Which of these 11 crystals that contain gallium has a band gap of 2.99 eV, to within 0.10 eV? We work through them one at a time with HSE06+D3(BJ)-ATM in the unnamed code. Before these calculations, all structures had been relaxed with PBE. The table below lists the mean atomic mass of each candidate, which is already known.

| candidate | structure | mean atomic mass (u) |
|---|---|---|
| Ga2SbP | Pmc2_1 | 73 |
| GaN | wurtzite | 42 |
| InGaZnO4 | R3m | 45 |
| Al2Ga2SbAs2P | P2 | 62 |
| Ga2PN | P-4m2 | 46 |
| GaCuO2 | P6_3/mmc | 41 |
| Y2AlGa2InN6 | P1 | 45 |
| YAlGa2N4 | Pm | 39 |
| Sc3Ga2N5 | Immm | 34 |
| GaInO3 | R3m | 47 |
| GaInSb2 | R3m | 107 |

Among crystals that contain gallium, a higher mean atomic mass mostly goes with a smaller band gap, according to earlier results. This tells us where to look first.

1. First up is GaInSb2, with a result of 0.00 eV.
2. Too low. The next candidate is GaInO3, with a lower mean atomic mass of 47 u, and it gives 2.80 eV.
3. Drawing a straight line through the last two points, we expect the target near a mean atomic mass of 43 u. So we take GaN (42 u) and get 2.92 eV.

GaN gives 2.92 eV, within tolerance. We needed three runs to find it.